We look among 12 crystals of three elements for one whose band gap equals 1.281 eV to within 0.100 eV. Each candidate in turn receives an HSE06 calculation in the unnamed code. The crystal structures used here come from an earlier relaxation with PBEsol. For every candidate the mean atomic mass is already known. The table gives it.

```json
[
  {"candidate": "ZrVF6", "structure": "Fm-3m", "mean atomic mass (u)": 32.0},
  {"candidate": "InCuO", "structure": "P-42m", "mean atomic mass (u)": 64.8},
  {"candidate": "CdWF6", "structure": "R-3", "mean atomic mass (u)": 51.3},
  {"candidate": "Al2GaN3", "structure": "P6_3mc", "mean atomic mass (u)": 27.6},
  {"candidate": "LiCo2Si", "structure": "Heusler", "mean atomic mass (u)": 38.2},
  {"candidate": "GaAlP2", "structure": "P3m1", "mean atomic mass (u)": 39.7},
  {"candidate": "WMoO6", "structure": "P4mm", "mean atomic mass (u)": 47.0},
  {"candidate": "InCuO2", "structure": "P6_3/mmc", "mean atomic mass (u)": 52.6},
  {"candidate": "RuWO5", "structure": "P4/mmm", "mean atomic mass (u)": 52.1},
  {"candidate": "Al2HgSe2", "structure": "R-3m", "mean atomic mass (u)": 82.5},
  {"candidate": "ScAlN2", "structure": "C2/m", "mean atomic mass (u)": 25.0},
  {"candidate": "ZrTaV4", "structure": "I-4m2", "mean atomic mass (u)": 79.3}
]
```

The choice of the next candidate follows a trend seen in earlier results for crystals of three elements: a higher mean atomic mass mostly comes with a smaller band gap.

For InCuO, our first candidate, the calculation yields 0.000 eV. Since the result falls short of the target, the next candidate has a lower mean atomic mass. We take WMoO6 (47.0 u) and find 1.238 eV. This is the crystal the search looks for, and the search ends after two runs.